The task was to find the strain along [1-100] under uniaxial stress that brought the uniaxial stress of CsScMo2O8 (P-3m1) to -0.27 GPa, within 0.06 GPa. Each run was a PBE calculation done in the unnamed code. We could only run calculations at -1, -0.5, +0.5 and +1 %, so we limited the search to these settings.

We began with a run at +1 %, which gave 0.62 GPa.

We were too high at this stage. Since more stretching needs more tensile stress, we moved to -0.5 %, on the side that should correct this. That run gave -0.30 GPa. That was close enough, and the search ended here.